Calculations with PET-OMat-S in UPET are made for one candidate at a time, to find which of 12 crystals that contain antimony has a Debye temperature of 167.63 K within 7.00 K.

Earlier calculations give the following values of the mean nearest-neighbour distance for the candidates.

| candidate | structure | mean nearest-neighbour distance (Å) |
|---|---|---|
| Ga4SbAs2P | P-42m | 2.4792 |
| InAu2Sb3 | Imm2 | 2.7397 |
| Ga4BiSbAs2 | Pmm2 | 2.5824 |
| Mn2Co2SbAs | P-4m2 | 2.4312 |
| Cu2BiSb | P-6m2 | 2.6584 |
| In3SbAsP | P3m1 | 2.6630 |
| In3Au12Sb | Fmm2 | 2.9479 |
| Al4InSb5 | Imm2 | 2.7112 |
| GaInSb2 | P-4m2 | 2.7544 |
| MgAuSb | half-Heusler | 2.8264 |
| In4SbAs2P | P-42m | 2.6675 |
| In3SbP2 | I-4m2 | 2.6481 |

Earlier results for crystals that contain antimony indicate that a larger mean nearest-neighbour distance mostly comes with a lower Debye temperature, and the candidates are chosen with this in mind.

For Al4InSb5, taken first, the Debye temperature is found to be 251.43 K. As the value is too high, In3Au12Sb is calculated next, its mean nearest-neighbour distance being larger at 2.9479 Å. The result is 116.25 K. With a straight line through the last two results, the target is placed at a mean nearest-neighbour distance of about 2.8579 Å. Of the candidates left, MgAuSb is nearest, at 2.8264 Å, and the result is 166.79 K. The target is met by this crystal, so no further candidates are examined.